The question is which of 10 crystals that contain carbon has a mean nearest-neighbour distance of 2.266 Å, within 0.020 Å. The mean nearest-neighbour distance is calculated for one candidate at a time with rev-vdW-DF2 in CP2K. Here is the mean atomic mass of each candidate, known beforehand.

```
candidate        structure  mean atomic mass (u)
ZrNbCN              P4/mmm                  52.5
ZrTaC2                R-3m                  74.0
Ti4CN2              I4/mmm                  33.1
CO2                   Pnma                  14.7
Ta2NbWMo2C3N3           Cm                  75.7
TaC            zinc blende                  96.5
Nb3C2                P-3m1                  60.5
Ti2CN                 R-3m                  30.4
NbSi5Ge3C3            P3m1                  40.6
SnC3                 P-4m2                  38.7
```

Earlier results for crystals that contain carbon show that those with a higher mean atomic mass mostly have a larger mean nearest-neighbour distance. This guides the choice of the next candidate.

1. The calculation for SnC3, the first candidate, gives 1.818 Å.
2. Below target. The next choice is ZrTaC2, with a higher mean atomic mass of 74.0 u, giving 2.259 Å.

With this, the crystal that meets the target of 2.266 Å is found, and the search ends.